### Volume per atom across crystals of 5 elements: search for a target value

The goal is a volume per atom of 19.2 Å³, with a tolerance of 0.6 Å³. We go through 13 crystals of 5 elements one at a time and calculate the volume per atom with PET-OMAD-S in UPET 0.3.1.

The following table gives the mean atomic mass of the candidates, known before the search.

```
candidate     structure  mean atomic mass (u)
BaSrScNbO6       P4/nmm                    46
AlGaAg2Se2S2        P-4                    67
ScAlGaBP4            Pm                    35
Zr2WMoSi4Ge4       Pmm2                    72
ZnBeGeSnP4          I-4                    49
Cd2SiGeAs3P          P1                    73
AlIn6BP6N2         Imm2                    59
Li4Cd2GeSnS8         Pm                    44
Sc2GeTe2SeS        Imm2                    76
AlGaInSb2P       C222_1                    81
AlIn4BBi4P2        C222                   116
ZrHf2Si2GeN8         C2                    49
Mg2ZnCdSeS3          Cm                    50
```

For crystals of 5 elements, earlier results indicate that the mean atomic mass and the volume per atom mostly rise together. The search therefore picks candidates by their mean atomic mass. For the first candidate, AlGaInSb2P, the calculation yields a volume per atom of 27.4 Å³. To bring the result down toward the target, we choose a lower mean atomic mass: BaSrScNbO6 with 46 u, giving 13.5 Å³. The last two results suggest, by a linear estimate, a mean atomic mass of about 60 u, so the next candidate is AlIn6BP6N2 (59 u). Its result is 20.1 Å³. A linear estimate from the last two results points to a mean atomic mass near 57 u. The closest remaining candidate is Mg2ZnCdSeS3, at 50 u, and it yields 23.0 Å³. The value for Mg2ZnCdSeS3 departs from the target instead of approaching it, so the mean atomic mass alone does not guide the search reliably. Further candidates follow. Since the value is too high, the next choice is ZnBeGeSnP4, with a lower mean atomic mass of 49 u. The calculation returns 19.6 Å³. That identifies the crystal in question, which ends the search after five runs.